# Adjusting biaxial strain in the (0001) plane to reach a chosen strain normal to the plane in Ag (hcp)

Target: a strain normal to the plane of 1.256 % for Ag (hcp), within 0.100 %. To get there, the biaxial strain in the (0001) plane is changed and each run is calculated in LAMMPS with EAM. We can set up runs at -1.5, -0.75, +0.75 and +1.5 % and at no other setting.

The first setting tried is +1.5 %, which gives -1.120 %. So far the value is too low. Known from physics: a crystal that is stretched in a plane usually gets thinner across it. Next run uses -0.75 % and gives 0.658 %. A straight line through the last two runs reaches the target at about -1.51 %. The nearest available setting is -1.5 %, which gives 1.196 %. This meets the target of 1.256 %. Search ends.

The table gives every run from this search, in order of execution.

| strain (%) | normal strain (%) |
|---|---|
| 1.5 | -1.120 |
| -0.75 | 0.658 |
| -1.5 | 1.196 |